## The mean nearest-neighbour distance of GaCuSe2 (I-42d) and the biaxial strain in the (110) plane needed to hit the target

The question was what biaxial strain in the (110) plane brings the mean nearest-neighbour distance of GaCuSe2 (I-42d) to 2.4218 Å, give or take 0.0020 Å. I searched for the answer with r2SCAN in VASP 6.6.1. The settings available to me are -1.6, -0.8, 0, +0.8 and +1.6 %, and nothing in between.

The first calculation was at 0 %. It came out at 2.4149 Å.
The value so far was too low. Since stretching a crystal usually moves its atoms apart, I knew which side to go to, and the next run at +0.8 % gave 2.4205 Å.
Close enough to the target, so I stopped here.